# A search for a given effective hole mass among crystals of space group C2/m

In this exercise, the effective hole mass of 13 crystals of space group C2/m is calculated one at a time with PBEsol in VASP 6.6.1 until one comes within 0.050 mₑ of 0.869 mₑ.

Earlier calculations give the band gap of each candidate, listed in the table below.

| candidate | band gap (eV) |
|---|---|
| La2YAu3O6 | 2.5 |
| Y2Hf2O7 | 4.3 |
| Mg2ZnCdSe2S2 | 0.5 |
| Tl2CO3 | 2.4 |
| Ga2Si2O7 | 3.7 |
| Y3Al4N7 | 1.1 |
| HfSiGe4N8 | 1.0 |
| K4AgAuAs2 | 1.0 |
| K4AgAuSb2 | 1.0 |
| K4AgAuBi2 | 0.9 |
| Y2Al4GaInN8 | 0.8 |
| Ca3Nb4Pb3S16 | 1.3 |
| LaAlAg2O4 | 1.5 |

Earlier results for crystals of space group C2/m show that those with a larger band gap mostly have a larger effective hole mass, and this guides the choice.

Starting with Y2Al4GaInN8, the result is 0.505 mₑ.

That is too low, so the next candidate should have a larger band gap: LaAlAg2O4, with 1.5 eV. It gives 0.838 mₑ.

The search among the candidates therefore ends with this crystal, whose result lies within the tolerance.